Goal: find the biaxial strain in the (001) plane at which Co3Ni2Si10 (C2/m) has a mean nearest-neighbour distance of 2.291 Å, give or take 0.002 Å. Method: PET-OMat-S in UPET. Calculations were possible at -4.5, -3, -1.5 and 0 %, and at no other settings.

At -4.5 % the result is 2.273 Å. The value so far is too low. Since stretching a crystal usually moves its atoms apart, the next run goes to -3 %, which gives 2.290 Å. That is within the tolerance, so the search stops here.